Which of 14 crystals that contain phosphorus has a transverse speed of sound of 2.741 km/s, within 0.090 km/s? We calculate the transverse speed of sound for one candidate at a time, with PET-MAD-S 1.6 in UPET 0.3.1.

We already have the mean atomic mass for all of them, as listed below.

| candidate | mean atomic mass (u) |
|---|---|
| Zr4GeP7 (Pm) | 54.5 |
| BPO4 (I-4) | 17.6 |
| Al3GaSb3P (Cm) | 68.4 |
| In4B3P7 (R3m) | 50.6 |
| NaCdP (P6_3mc) | 55.5 |
| Ca2Cu2AsP (P-6m2) | 52.2 |
| Ga5AsPN3 (Cm) | 49.7 |
| In5As2P3 (R3m) | 81.7 |
| Nb2BP (P6_3/mmc) | 56.9 |
| AlInSbP (Pmm2) | 73.6 |
| In4SbAs2P (P-42m) | 95.2 |
| Rb4ZnP2 (R-3m) | 67.0 |
| Ga2In2SbAs2P (Pm) | 84.0 |
| AlGaInAsP2 (Pmm2) | 58.1 |

We can use a trend from earlier results: in crystals that contain phosphorus, a higher mean atomic mass usually comes with a lower transverse speed of sound.

The calculation for AlInSbP, the first candidate, gives 2.493 km/s. Since the value is too low, the next candidate has a lower mean atomic mass: Al3GaSb3P with 68.4 u, giving 2.732 km/s. So this is the crystal we wanted, found after two runs.